Finding the pressure at which BaSrNb2O6 (P4/mmm) reaches a target lattice parameter a

The lattice parameter a of BaSrNb2O6 (P4/mmm) is to reach 4.009 Å, within 0.006 Å, by a suitable choice of pressure. Calculations with r2SCAN in VASP find it. We may compute the crystal at 0, 5, 10 and 20 GPa and at no other setting.

At 0 GPa, the first run gives 4.069 Å. Because pressure usually shortens the lattice parameters, a result that is too high calls for 5 GPa next. It gives 4.035 Å. A straight line through the last two runs reaches the target at about 8.8 GPa. The nearest available setting is 10 GPa, which gives 4.005 Å. This lies within the tolerance, so the search ends after three runs.